Target: a band gap of 1.88 eV (within 0.10 eV) among 10 crystals that contain sulfur. Candidates are calculated one at a time with HSEsol using VASP. All crystal structures are those relaxed with PBE before the present runs.

The candidates and their mean atomic masses, known in advance:

| candidate | mean atomic mass (u) |
|---|---|
| PdS2 (Pa-3) | 56.85 |
| Al2CS (R3m) | 24.51 |
| Ge5Te3SeS (Cm) | 85.70 |
| ZrWS4 (P1) | 67.22 |
| SnPb4SeS4 (I4mm) | 115.47 |
| Mg2SeS (P3m1) | 39.91 |
| Li2ScBiS4 (C2/m) | 49.51 |
| TiSO5 (Pnma) | 22.85 |
| Zn3WS6 (Fm-3m) | 57.23 |
| ZrCuAgS3 (Cmcm) | 59.80 |

The candidates are crystals that contain sulfur. Earlier results for crystals that contain sulfur indicate that a higher mean atomic mass mostly comes with a smaller band gap, and this guides which candidate is tried. The search begins with TiSO5, whose band gap comes out at 3.58 eV. This is too high, so a crystal with a higher mean atomic mass is next: Zn3WS6, with 57.23 u. It gives 0.00 eV. The last two results, joined by a straight line, point to a mean atomic mass of about 39.18 u. Of the remaining crystals, Mg2SeS (39.91 u) is nearest, with 3.53 eV. A straight line through the last two results puts the target at a mean atomic mass of about 48.01 u. Li2ScBiS4 comes nearest among those left (49.51 u) and gives 2.45 eV. Linear estimate: a mean atomic mass of about 54.58 u. The nearest remaining candidate, PdS2 (56.85 u), gives 0.00 eV. No untried candidate has a mean atomic mass between 49.51 u and 56.85 u, the interval indicated by the search rule and the results obtained. The search stopped after five runs. Closest value: 2.45 eV, for Li2ScBiS4.